This search asks which biaxial strain in the (10-10) plane gives HfTi2Pb3O9 (P-3m1) a minimum direct gap of 2.292 eV, within 0.010 eV. The calculations are done with PBE in Quantum ESPRESSO. Runs can be done at -3, -2, -1 and 0 %, but not at any setting in between or beyond.

At -2 %, the first result is 2.186 eV. We are below the target, and with only one run we cannot say which way to go. Trying 0 % gives 2.326 eV. Since the results at -2 % and 0 % bracket the target, we try -1 %, which lies between them, and get 2.269 eV. We stop here without a hit. The results for -1 % and 0 % bracket 2.292 eV, and no setting lies between these two. Neither is within the tolerance. The closer one is -1 %, giving 2.269 eV, and a straight-line estimate puts the target at about -0.6 %.